We seek, among 13 crystals of space group R-3m, a crystal with a minimum direct gap of 1.446 eV to within 0.200 eV. Each candidate is calculated in turn with PBE, using GPAW 26.7.0.

As a starting point, the following table lists the formation energy for each candidate, as known from earlier calculations.

```
candidate    formation energy (eV/atom)
LaAuO2                            −2.17
K2HCl                             −1.09
Ba3Nb2O8                          −2.92
GeSnTe2                           −0.17
KSbO2                             −1.17
Ca2NF                             −2.01
BaPbF4                            −3.10
NaYF4                             −3.66
KPd2O3                            −0.77
Pb4BiSb3O14                       −0.91
LaAuTe2                           −0.79
CaHgI2F2                          −1.68
Si4BiSb3O14                       −1.75
```

Earlier results for crystals of space group R-3m show that those with a higher formation energy mostly have a smaller minimum direct gap. This guides the choice among the candidates.

1. Taking GeSnTe2 as the first candidate, we obtain a minimum direct gap of 0.275 eV.
2. Since the result falls short of the target, we turn to a lower formation energy and take LaAuTe2, with −0.79 eV/atom, which gives 1.213 eV.
3. Joining the last two results by a straight line suggests a formation energy of about −0.94 eV/atom for the target. Among the crystals not yet calculated, Pb4BiSb3O14, with −0.91 eV/atom, lies nearest, and its result is 1.327 eV.

With this value inside the tolerance, the crystal in question has been found.